**Screening of crystals that contain magnesium for a target mean nearest-neighbour distance**

Calculations with LDA in CP2K are used to find, among 16 crystals that contain magnesium, a crystal whose mean nearest-neighbour distance equals 1.900 Å to within 0.030 Å. Only one candidate is calculated at a time.

For all candidates, the mean atomic mass is available beforehand. The values are listed below.

| candidate | structure | mean atomic mass (u) |
|---|---|---|
| CaMg2Hg3O6 | C2/m | 65.5 |
| MgGeN2 | I-42d | 31.2 |
| MgZnCdHg3Te6 | P1 | 130.8 |
| Mg2Co3Ni3C2 | P-4m2 | 42.6 |
| YMgGe | Cmcm | 61.9 |
| Mg2Zn2CdTe5 | I-4m2 | 93.0 |
| MgCdI2Br2 | Pmm2 | 91.7 |
| Mg7SeS6 | Imm2 | 31.5 |
| KYMgN2 | P-4m2 | 36.1 |
| Na2Mg2CS | P4mm | 23.1 |
| MgZn2Al2Si3N8 | Pm | 25.3 |
| MgCdSeS | Pmm2 | 61.9 |
| Mg3TeSe2 | Cmc2_1 | 59.7 |
| Mg2SiGeN4 | Pc | 25.7 |
| Mg2TeSe | R3m | 63.8 |
| Mg2Zn2SiGeS8 | C2/m | 38.3 |

The choice of the next candidate was guided by earlier results for crystals that contain magnesium, according to which the mean nearest-neighbour distance mostly rises with the mean atomic mass. Starting with MgCdI2Br2, a value of 2.637 Å is obtained. As the value exceeds the target, a candidate with a lower mean atomic mass is chosen, namely Mg2SiGeN4 (25.7 u), which yields 1.844 Å. Based on a straight line through the last two values, the target lies at a mean atomic mass of approximately 30.4 u. The closest candidate not yet calculated is MgGeN2, at 31.2 u, and its result is 1.904 Å. This is within the tolerance of the target, 1.900 Å, and this crystal is therefore identified as the one sought. The search ended after three runs.